### Adjustment of pressure to reach a specified mean nearest-neighbour distance for VMoSi3Ge (Amm2)

A target mean nearest-neighbour distance of 2.5494 Å for VMoSi3Ge (Amm2), within 0.0009 Å, is approached by varying the pressure, with each run computed using PET-OMAD-S in UPET. Runs could be performed at 0, 1.5, 3 and 4.5 GPa only.

A value of 2.5669 Å results from the initial calculation at 0 GPa.

Because pressure usually brings the atoms closer together and the current value was too high, 1.5 GPa was chosen for the next run, giving 2.5608 Å.

A straight line through the last two runs reaches the target at about 4.3 GPa. The nearest available setting, 4.5 GPa, gives 2.5489 Å.

The tolerance is therefore satisfied, and the search was completed after three runs.

The calculations described above are collected below, ordered as they were performed.

```
pressure (GPa)  mean nearest-neighbour distance (Å)
0                                            2.5669
1.5                                          2.5608
4.5                                          2.5489
```